A target density among crystals that contain bismuth

Our target is a density of 8.30 g/cm³, within 0.40 g/cm³, among 14 crystals that contain bismuth. The density is calculated one crystal at a time with PET-MAD-S 1.6 in UPET.

Here are the candidates with their known mean atomic mass:

```
candidate           mean atomic mass (u)
Sc2BiF9 (Cmmm)                     39.16
Mg3BiAs2P (P-6m2)                  66.10
GeBi2Te4 (R-3m)                   143.00
SnBi2Se4 (I-4m2)                  121.79
BiPO4 (Cmmm)                       50.66
MgZr2TiBi2 (Immm)                 112.10
KTl2Bi (Heusler)                  164.21
Na4AuBiS4 (C2/m)                   62.61
InPt6Bi (P4/mmm)                  186.78
K2TaBiO6 (P4/mmm)                  56.41
Y3BiCl12 (Im-3m)                   56.32
AuPt3Sn2Bi2 (P3m1)                179.70
TlBiSe2 (R-3m)                    142.83
Cs2CuBiI6 (P4/mmm)                129.97
```

Earlier results for crystals that contain bismuth show that those with a higher mean atomic mass mostly have a higher density. We use this to guide the choice.

The first candidate, Sc2BiF9, comes out at 3.47 g/cm³.

Since the result is below the target, we pick MgZr2TiBi2, with a higher mean atomic mass of 112.10 u. Result: 8.18 g/cm³.

Close enough to 8.30 g/cm³. This crystal is the one we were after.